Aim: find the share of Ce replaced by Zr at which the density of CeO2 (fluorite) reaches 6.359 g/cm³, within 0.050 g/cm³. Calculations with PBE in VASP answer this. Only the settings 0, 25, 75 and 100 % can be computed.

The first run, at 0 %, gives 7.009 g/cm³. Run 1 was at an end of the available range. The value was too high. The search continues on the one remaining side. Setting 25 % gives 6.825 g/cm³. Drawing a straight line through the last two results points to about 88 %. The next run is at 100 %, the nearest possible. It gives 6.105 g/cm³. A linear estimate from the last two runs gives about 74 %. The run is made at 75 %, the nearest setting. Result: 6.379 g/cm³. This is close enough. The search stops.